At which pressure does Ba2TeO (P3m1) reach a maximum zone-centre phonon frequency without LO shift of 344 cm⁻¹, within 2 cm⁻¹? This is determined by calculations with PBE in VASP 6.6.1. Calculations are available only at 0, 1.5, 3 and 4.5 GPa.

Starting value: 313 cm⁻¹ at 0 GPa. The search started at an end of the setting range. That run gave a value below the target, so the remaining candidates all lie on one side of it. 1.5 GPa is next and gives 323 cm⁻¹. A linear estimate based on the last two runs gives 4.7 GPa. The closest available setting is 4.5 GPa. It yields 344 cm⁻¹. This is within the tolerance, and the search ends.